The search here runs through 10 crystals that contain strontium, looking for a volume per atom of 27.6 Å³ within 0.6 Å³. Each candidate is calculated in turn with MACE-MPA-0, using MACE. For every candidate, the mean atomic mass is known in advance, as follows.

```
candidate            mean atomic mass (u)
Sr2MnCoO5 (P4/mmm)                     41
SrTiO3 (P3m1)                          37
Sr2ZrTiSe6 (P4/mmm)                    79
Ba2SrIrO6 (Fm-3m)                      65
Sr2NbAlO6 (I4/m)                       39
Sr2ZrSnO6 (Fm-3m)                      48
Sr4NbRhO8 (C2/m)                       48
Sr2HgB2O6 (R-3m)                       45
Sr2TiSnO6 (Amm2)                       44
Sr2TeS (R-3m)                          84
```

A useful pattern holds for crystals that contain strontium in earlier results: a higher mean atomic mass mostly comes with a larger volume per atom.

Starting with Sr2NbAlO6, the calculation gives 12.2 Å³. Below the target, then. Next in line is Sr2ZrTiSe6, chosen for its higher mean atomic mass of 79 u, and it gives 27.3 Å³. This crystal fits, and the search ends here.